We searched 13 crystals of space group Fm-3m for a volume per atom of 10.9 Å³ within 1.0 Å³, calculating one candidate at a time with PET-MAD-S 1.6 in UPET.

Listed below is the mean atomic mass of each candidate, already known:

```json
[
  {"candidate": "K2SnCl6", "mean atomic mass (u)": 45.5},
  {"candidate": "AlCu3", "mean atomic mass (u)": 54.4},
  {"candidate": "Na2YAuI6", "mean atomic mass (u)": 109.3},
  {"candidate": "Cs2WCl6", "mean atomic mass (u)": 73.6},
  {"candidate": "Cs2NaLaCl6", "mean atomic mass (u)": 64.0},
  {"candidate": "Ca3In", "mean atomic mass (u)": 58.8},
  {"candidate": "Na2ScAuF6", "mean atomic mass (u)": 40.2},
  {"candidate": "Li6MgF8", "mean atomic mass (u)": 14.5},
  {"candidate": "Rb2SnI6", "mean atomic mass (u)": 116.8},
  {"candidate": "Na6I3N", "mean atomic mass (u)": 53.3},
  {"candidate": "LuYF6", "mean atomic mass (u)": 47.2},
  {"candidate": "Na2PbClF6", "mean atomic mass (u)": 40.3},
  {"candidate": "Cs2AgBiI6", "mean atomic mass (u)": 134.4}
]
```

For crystals of space group Fm-3m, earlier results mostly pair a higher mean atomic mass with a larger volume per atom, and this guides the search.

For Cs2NaLaCl6, the first candidate, the result is 33.1 Å³. Since the value is too high, we pick Li6MgF8 with its lower mean atomic mass (14.5 u) and obtain 9.0 Å³. Too low. Next is Na2ScAuF6, with the higher mean atomic mass of 40.2 u, giving 17.0 Å³. No untried candidate has a mean atomic mass between 14.5 u and 40.2 u, the range indicated by the results and the search rule. The search therefore ends after three runs without a match, with Li6MgF8 closest at 9.0 Å³.